The question addressed here is which of 11 crystals of space group R3m reaches a maximum zone-centre phonon frequency without LO shift of 627.8 cm⁻¹, with a tolerance of 10.0 cm⁻¹. It is answered by calculating the maximum zone-centre phonon frequency without LO shift with PBE in the unnamed plane-wave code, candidate by candidate.

Earlier calculations provide the bulk modulus for every candidate, as given in the following table.

```json
[
  {"candidate": "TaAu3Se3S", "bulk modulus (GPa)": 31.15},
  {"candidate": "YSc3GaN5", "bulk modulus (GPa)": 187.00},
  {"candidate": "Ti2InNi2P", "bulk modulus (GPa)": 133.70},
  {"candidate": "GaIn4P5", "bulk modulus (GPa)": 61.62},
  {"candidate": "Cd2TeSe", "bulk modulus (GPa)": 39.05},
  {"candidate": "NbAu3Se3S", "bulk modulus (GPa)": 32.26},
  {"candidate": "Sc3AlGaN5", "bulk modulus (GPa)": 207.67},
  {"candidate": "YSc3InN5", "bulk modulus (GPa)": 180.91},
  {"candidate": "Sn4SeS7", "bulk modulus (GPa)": 36.88},
  {"candidate": "Si2Ge2Sn", "bulk modulus (GPa)": 60.68},
  {"candidate": "Al4SbAsP2", "bulk modulus (GPa)": 67.42}
]
```

The search is guided by earlier results for crystals of space group R3m: in these, a higher bulk modulus is mostly accompanied by a higher maximum zone-centre phonon frequency without LO shift. The initial calculation, for Sn4SeS7, returns 300.1 cm⁻¹. This lies below the target. With its higher bulk modulus of 180.91 GPa, YSc3InN5 is calculated next and gives 603.7 cm⁻¹. Linear estimation from the two latest results points to a bulk modulus near 192.34 GPa. The remaining candidate closest to this is YSc3GaN5 (187.00 GPa), for which the result is 621.9 cm⁻¹. This crystal therefore meets the target of 627.8 cm⁻¹ within the tolerance and is the one sought.